### Finding a target formation energy among crystals of space group Pmmn

The search covers 15 crystals of space group Pmmn and looks for a formation energy of -2.4731 eV/atom ± 0.0800 eV/atom. Each candidate gets its own PBEsol calculation in VASP 6.6.1. The mean nearest-neighbour distance of each candidate is known from earlier calculations and appears below.

```
candidate,mean nearest-neighbour distance (Å)
LiCuAsCl,2.3615
MnCo,2.3989
AgAu3,2.8564
CoPd,2.4991
V2Se5,2.3651
ZnCdO2,2.1560
TiV,2.5716
ZrTiGe2,2.6450
VNi4Mo,2.5005
GaInSb2,2.7515
Cu3Pb,2.5492
SiGeSn2O8,1.8664
Cu3Bi,2.5539
RbV2O5,1.8740
ScTaSnAs,2.6275
```

The choice follows a trend seen in earlier results for crystals of space group Pmmn. Those with a larger mean nearest-neighbour distance mostly have a higher formation energy. The candidate ZrTiGe2 goes first and gives -0.6094 eV/atom. Since the value is too high, we choose RbV2O5, whose mean nearest-neighbour distance is smaller at 1.8740 Å. Its result is -2.4332 eV/atom. This crystal is the one the search looks for, and the search ends after two runs.